Search over share of Ga replaced by Sn for a prescribed lattice parameter c of AlGa5Sb5As (Cm)

Objective: find the share of Ga replaced by Sn at which the lattice parameter c of AlGa5Sb5As (Cm) reaches 10.35 Å within 0.01 Å. Each run is a PET-OMat-S calculation in UPET. Runs are available only at the following settings: 0, 6.67, 10 and 20 %.

At 10 %, the calculated value is 10.43 Å. Result too high. To establish the direction, the next run is at 6.67 %: 10.40 Å.

The last two results, joined by a straight line, put the target near 1.1 %. The run is made at 0 %, the closest available setting, and gives 10.35 Å. The tolerance is met. No further runs are made.